Which of 15 crystals of space group P6_3/mmc has a volume per atom of 26.33 Å³, within 0.60 Å³? I calculate the volume per atom with SevenNet-l3i5 in SevenNet 0.13.0, one candidate at a time.

The mean atomic mass is known for all candidates. The table below shows it.

```
candidate  mean atomic mass (u)
Cr2GeC                       47
CaRuO3                       38
Ti3Al                        43
LiNi2Si                      38
NaLiS2                       24
CaGa2                        60
Mg4Ga2O7                     27
Ga2Cd4O7                     54
Ga2Cu4O7                     39
AgCl                         72
BaMnO3                       48
Zr4Al3C6                     40
Nd                          144
TaCr2                        95
TiCuN2                       35
```

For crystals of space group P6_3/mmc, a higher mean atomic mass has mostly gone with a larger volume per atom in earlier results, and this guides my choice.

For CaGa2, the first candidate, I get a volume per atom of 21.67 Å³. Since the value is too low, I move to AgCl, whose mean atomic mass is higher at 72 u. The result is 26.22 Å³. It matches the target of 26.33 Å³ within the tolerance, so this is the crystal I was looking for.